Finding the share of Sc replaced by Al that gives ScN (rock salt) a target volume per atom

The task is to find the share of Sc replaced by Al at which ScN (rock salt) has a volume per atom of 10.84 Å³, to within 0.10 Å³. The calculations use LDA in CP2K. Keep in mind that runs are possible only at 0, 25, 50, 75 and 100 %.

Our first calculation is at 50 %. It gives 9.68 Å³. The value is below the target, but one run does not show the direction. So we try 75 %, which gives 8.93 Å³.

The linear estimate from the two latest results is about 11 %. The closest setting to that is 0 %, which gives 10.87 Å³. The target is met at 0 %, where the result is 10.87 Å³. In all we needed three runs.